### Crystals of space group I4/mmm screened for a target elastic constant C13

A crystal with an elastic constant C13 of 74 GPa (tolerance 4 GPa) is sought among 15 crystals of space group I4/mmm. Each candidate is calculated in turn, using PET-MAD-S 1.6 in UPET. For reference, the volume per atom of each candidate, known from previous calculations, is tabulated here.

| candidate | volume per atom (Å³) |
|---|---|
| Ta4CN2 | 12.02 |
| Cd3Br4F2 | 30.06 |
| HfAgGe | 17.94 |
| ZrTi4N5 | 10.16 |
| NbV2Mo2C5 | 10.08 |
| Pb4P | 28.93 |
| TiAl4Cu | 18.38 |
| InAu3Sb2 | 23.33 |
| Ba2ZnH6 | 13.55 |
| Cu3Br4F2 | 22.49 |
| BaGe2P2 | 23.93 |
| Hf2Zn | 19.42 |
| HfTa2NbC4 | 11.39 |
| Na2Li3F5 | 9.95 |
| Ca2As | 27.06 |

Among crystals of space group I4/mmm, earlier results indicate that a larger volume per atom mostly goes with a lower elastic constant C13. The choice of candidates was guided by this.

1. The search begins with NbV2Mo2C5, which gives 108 GPa.
2. Above target, hence a candidate with a larger volume per atom: HfAgGe (volume per atom 17.94 Å³) gives 74 GPa.

With this result the search ends, since this crystal is the one being looked for.